The target is a minimum optical phonon frequency of 83.7 cm⁻¹ ± 6.0 cm⁻¹. Among 15 crystals that contain silicon, candidates are calculated one by one using PBE (unnamed code). Earlier calculations give the bulk modulus of each candidate:

```
candidate          bulk modulus (GPa)
YScSi2O7 (C2)                     143
W3Si4Ge2 (C2/m)                   201
Hf3Si3N8 (P-6)                    159
Si3SnC2 (P3m1)                    103
Ni2SiGe (Pmc2_1)                  149
MgHfSi2O7 (C2)                    141
Pd2Si (I4/mmm)                    159
Mg2HfSiO6 (R3)                    152
VCo2Si (Heusler)                  221
MoSiC2 (P3m1)                     212
ZrHfSi2O8 (C222)                  190
Ni3PdSi4 (P2_1/m)                 161
Pt2SiGe (Pmma)                    160
SiPb3Se (P3m1)                     20
HfSiO4 (F-43m)                    106
```

The selection is guided by earlier results for crystals that contain silicon: in these, bulk modulus and minimum optical phonon frequency mostly increase together.

The first calculation, for Ni3PdSi4, yields 110.3 cm⁻¹. This is above the target, so the next candidate has a lower bulk modulus: MgHfSi2O7, with a bulk modulus of 141 GPa. It gives 86.3 cm⁻¹. With this result, the crystal matching the target of 83.7 cm⁻¹ is found.